This section searches 8 films that contain cadmium for an electron affinity of 4.39 eV, with a tolerance of 0.07 eV. Each candidate is calculated in turn with PBE using VASP 6.6.1.

The band gap of the candidates, as obtained in earlier calculations, is summarised in the following table.

```
candidate           crystal structure    film  band gap (eV)
ZnCdBrN(11-20)                    R3m   6.9 Å          0.606
Zn3Cd2Te2S3(11-20)                R3m   6.3 Å          1.703
MgZnCd2Te4(010)                    Cm   4.6 Å          2.212
CdSnO3(001)                      Pnma   8.3 Å          0.647
MgZnCd2S2O2(110)                 Amm2   8.7 Å          1.270
MnCdSe2(11-20)                    R3m   4.3 Å          0.695
CdMoSnO6(11-20)                  P312  10.7 Å          1.914
CdHg2Te2S(11-20)                 P3m1   4.5 Å          1.539
```

Within films that contain cadmium, earlier results link a larger band gap to a smaller value of electron affinity in most cases. The candidates are chosen accordingly. The first candidate is CdSnO3(001), with an electron affinity of 5.95 eV. The result lies above the target. The search therefore moves to Zn3Cd2Te2S3(11-20), whose band gap is larger at 1.703 eV, and obtains 3.80 eV. A linear estimate from the last two results puts the target near a band gap of 1.413 eV. The nearest remaining candidate is CdHg2Te2S(11-20) (1.539 eV), which yields 3.80 eV. The result lies below the target. The search therefore moves to MgZnCd2S2O2(110), whose band gap is smaller at 1.270 eV, and obtains 4.35 eV. This is the crystal that was looked for, and the search ends.